The band gap of Si3SnC4 (P3m1) as a function of biaxial strain in the (0001) plane

At what biaxial strain in the (0001) plane does Si3SnC4 (P3m1) attain a band gap of 2.021 eV, to within 0.009 eV? Calculations with HSE06@PBE in GPAW 26.7.0 are used to answer this. The crystal structures used in these calculations had previously been relaxed with PBEsol. Within this study, a crystal can be evaluated at 0, +1, +2 and +3 % only.

The initial setting is 0 %. This gives 1.948 eV. The first run used the extreme setting, and the value it gave is too low. Only settings on one side of the range remain, so +2 % is tried next. It gives 2.084 eV. A linear estimate from the two latest runs gives approximately +1.1 %. The nearest available setting is +1 %, where the result is 2.023 eV. This is within the tolerance around the target, and no further runs are needed. The search required three runs in total.